# Screening crystals that contain nickel by mean nearest-neighbour distance

Among 12 crystals that contain nickel, we look for one with a mean nearest-neighbour distance of 2.30 Å within 0.03 Å, calculating the mean nearest-neighbour distance with CHGNet 0.3.0 in the chgnet package for one candidate at a time.

The mean atomic mass of each candidate is already known and appears in the following table.

```json
[
  {"candidate": "NiPt3 (Cu3Au type)", "mean atomic mass (u)": 160.98},
  {"candidate": "NiAu (C2/m)", "mean atomic mass (u)": 127.83},
  {"candidate": "BeNi (CsCl type)", "mean atomic mass (u)": 33.85},
  {"candidate": "Fe3Ni (Cu3Au type)", "mean atomic mass (u)": 56.56},
  {"candidate": "NiRu (R-3m)", "mean atomic mass (u)": 79.88},
  {"candidate": "MnFe3Ni4 (P2/m)", "mean atomic mass (u)": 57.16},
  {"candidate": "CoNiSi4 (R-3m)", "mean atomic mass (u)": 38.33},
  {"candidate": "NiSi (Pnma)", "mean atomic mass (u)": 43.39},
  {"candidate": "NiPt (R-3m)", "mean atomic mass (u)": 126.89},
  {"candidate": "Ni2CuO4 (spinel)", "mean atomic mass (u)": 34.99},
  {"candidate": "LaNiBN (P4/nmm)", "mean atomic mass (u)": 55.60},
  {"candidate": "InNi2Sb (Pmn2_1)", "mean atomic mass (u)": 88.49}
]
```

For crystals that contain nickel, earlier results link a higher mean atomic mass to a mostly larger mean nearest-neighbour distance, and the search relies on this link.

We calculate MnFe3Ni4 first and obtain 2.49 Å. The result is too high. A lower mean atomic mass points to BeNi, with 33.85 u, and the calculation gives 2.25 Å. Drawing a straight line through the two latest results, we expect the target at a mean atomic mass of about 38.71 u. We take CoNiSi4, at 38.33 u the closest left, and obtain 2.29 Å. The result matches the target within the tolerance, which identifies this crystal as the one sought.